We search for the share of Ni replaced by Pt that brings the lattice parameter a of GaNi6Si (P4/mmm) to 3.60 Å. The tolerance is 0.01 Å. All runs use PET-OMat-S in UPET. We can run at 0, 4.17, 8.33 and 16.67 %. No other settings are possible.

First run: at 4.17 %, the value is 3.55 Å.

This is too low. One run does not show which way to go. A second run at 8.33 % gives 3.57 Å.

A linear estimate from the last two runs points to about 14.6 %. We run at 16.67 %, the closest setting available. The result is 3.60 Å.

The result lies within the tolerance. No further runs are needed.